Search among crystals that contain gallium for a given maximum zone-centre phonon frequency without LO shift

Which of the 11 crystals that contain gallium reaches a maximum zone-centre phonon frequency without LO shift of 631 cm⁻¹, within 10 cm⁻¹? To answer this, MACE-MPA-0 calculations in MACE are run for one candidate at a time.

Known in advance, the mean atomic mass of the candidates is shown below.

| candidate | mean atomic mass (u) |
|---|---|
| Ga3BAs3N (Cm) | 57 |
| Li2Ga2CdSn (R3m) | 64 |
| YScGa2N4 (Cmmm) | 41 |
| AlGaB2P4 (P-42m) | 30 |
| ScGaAg2S4 (I-42m) | 57 |
| AlGa4InP6 (P3m1) | 51 |
| GaBAsP (R3m) | 47 |
| Li2GaInO4 (C2/m) | 33 |
| La2GaNi8Cu (P-6m2) | 73 |
| Al4GaAs5 (Cm) | 55 |
| GdGa3O6 (Cm) | 46 |

Earlier results for crystals that contain gallium show that those with a higher mean atomic mass mostly have a lower maximum zone-centre phonon frequency without LO shift, and this guides the choice. A first calculation, for GdGa3O6, yields a maximum zone-centre phonon frequency without LO shift of 678 cm⁻¹. Too high. Next comes AlGa4InP6, whose mean atomic mass is higher, at 51 u, and its result is 419 cm⁻¹. Drawing a straight line through the two latest results gives a mean atomic mass of about 47 u. Among the remaining crystals, GaBAsP (47 u) is nearest, with a result of 456 cm⁻¹. No remaining candidate has a mean atomic mass between 46 u and 47 u, which is where the results so far and the guiding rule put the wanted crystal. The search therefore ends without finding it. The nearest value was 678 cm⁻¹, obtained for GdGa3O6.